## Searching crystals that contain titanium for a chosen density

Out of 11 crystals that contain titanium, one with a density of 4.7 g/cm³ is sought, within 0.3 g/cm³. Each candidate is calculated in turn with MACE-MPA-0 in MACE. For each candidate, the mean atomic mass is already available:

<table>
<tr><th>candidate</th><th>mean atomic mass (u)</th></tr>
<tr><td>Zr2HfTiPb4O12 (Amm2)</td><td>71.5</td></tr>
<tr><td>TiNbN2 (P3m1)</td><td>42.2</td></tr>
<tr><td>TiWN (P3m1)</td><td>81.9</td></tr>
<tr><td>ZrTi2MoGe4 (C2/m)</td><td>71.7</td></tr>
<tr><td>TiNi2Au (Heusler)</td><td>90.6</td></tr>
<tr><td>Ti2CoNiSi2 (P2_1/m)</td><td>44.9</td></tr>
<tr><td>Ti2GeO6 (C2)</td><td>29.4</td></tr>
<tr><td>HfTi3Si6Ge2 (P2)</td><td>53.0</td></tr>
<tr><td>TiBe12 (I4/mmm)</td><td>12.0</td></tr>
<tr><td>TiTa2Co8Mo (P3m1)</td><td>81.4</td></tr>
<tr><td>TiTaWC3 (Imm2)</td><td>74.8</td></tr>
</table>

For crystals that contain titanium, earlier results show that the density is mostly higher where the mean atomic mass is higher. This helps in choosing which candidate to try. First comes ZrTi2MoGe4, with a density of 6.7 g/cm³. The result is above the target. A crystal with a lower mean atomic mass is next, HfTi3Si6Ge2 at 53.0 u, and it gives 5.8 g/cm³. A straight line through the last two results reaches the target at a mean atomic mass near 30.1 u. Next is Ti2GeO6, closest at 29.4 u, which gives 2.7 g/cm³. A linear estimate through the last two points gives a mean atomic mass of about 44.6 u. The nearest candidate still untried is Ti2CoNiSi2, at 44.9 u, and it gives 5.7 g/cm³. The last two results, on a straight line, point to a mean atomic mass of about 39.7 u. Among those left, TiNbN2 is closest with 42.2 u. Its result is 5.6 g/cm³. Given the rule of the search and the results of five runs, the wanted mean atomic mass should be between 29.4 u and 42.2 u. No candidate that has not yet been tried has a value in that span, so the search ends without a match. The best result was 5.6 g/cm³, for TiNbN2.